## Setting the band gap of Li5NCl2 (R-3m) by thickness of a film with (11-20) faces

Which thickness of a film with (11-20) faces gives Li5NCl2 (R-3m) a band gap of 1.667 eV? A deviation of up to 0.010 eV is accepted. The band gap is calculated with PBEsol in the unnamed code. The available settings are 3.6, 5.4, 7.2 and 9 Å. No others can be computed.

Start at 7.2 Å. This gives 1.636 eV.

The result lies below the target. Which way to move is not yet clear, so a second run follows at 9 Å. It gives 1.666 eV. This is within the tolerance. The search ends.